At which share of Ni replaced by Li does the lattice parameter a of NiCu (R-3m) come to 2.480 Å, within 0.002 Å? Calculations with PBEsol in the unnamed code are used to answer this. Calculations are available only at the following settings: 0, 6.25, 12.5 and 25 %.

Run 1 is made at 6.25 % and gives 2.475 Å. The result falls short of the target. To establish the direction, a second run is made at 25 %. It gives 2.486 Å.

From a straight line through the two latest runs, the target lies at about 14.8 %. The nearest setting available is 12.5 %. It gives 2.476 Å. The target of 2.480 Å falls between the results for 12.5 % and 25 %, which are neighbouring settings. Both results miss it by more than the tolerance. The nearest is 12.5 %, which gives 2.476 Å. On a straight line between the two, the target corresponds to roughly 17.5 %.